Calculations with PBEsol in ABINIT 10.8.3 are used to find which of 11 crystals that contain sodium has a minimum direct gap of 3.5 eV, within 0.1 eV. They are made for one candidate at a time.

For each candidate, the formation energy is already known from previous calculations, and the table below gathers them.

```json
[
  {"candidate": "Na2NbBiO6", "structure": "R3", "formation energy (eV/atom)": -1.8201},
  {"candidate": "Na2AlGaO4", "structure": "Pc", "formation energy (eV/atom)": -2.2500},
  {"candidate": "NaLiTaNbO6", "structure": "R3", "formation energy (eV/atom)": -2.6442},
  {"candidate": "Na3AgO3", "structure": "P4_2/mnm", "formation energy (eV/atom)": -1.0151},
  {"candidate": "NaSbTe2", "structure": "R-3m", "formation energy (eV/atom)": -0.4366},
  {"candidate": "NaLuHf2O6", "structure": "Pmm2", "formation energy (eV/atom)": -3.1887},
  {"candidate": "NaSbO3", "structure": "Cmcm", "formation energy (eV/atom)": -1.5522},
  {"candidate": "NaTaO3", "structure": "R-3", "formation energy (eV/atom)": -2.6989},
  {"candidate": "NaLiTa2O6", "structure": "R32", "formation energy (eV/atom)": -2.7295},
  {"candidate": "Na2TeO4", "structure": "Cmcm", "formation energy (eV/atom)": -1.2933},
  {"candidate": "NaSi", "structure": "C2/c", "formation energy (eV/atom)": -0.0100}
]
```

For crystals that contain sodium, previous results indicate that the formation energy and the minimum direct gap tend to move in opposite directions, those with a higher formation energy mostly having a smaller minimum direct gap. We use this to pick candidates.

1. For NaSbO3, the first candidate, the calculation gives a minimum direct gap of 1.0 eV.
2. To bring the value up, we move to a lower formation energy and take NaLiTa2O6, at −2.7295 eV/atom. The calculation gives 3.1 eV.
3. Joining the last two results by a straight line, we expect the target at a formation energy of about −2.9537 eV/atom. Among those left, NaLuHf2O6 (−3.1887 eV/atom) is nearest and gives 3.6 eV.

With this, the crystal that matches the target of 3.5 eV has been found.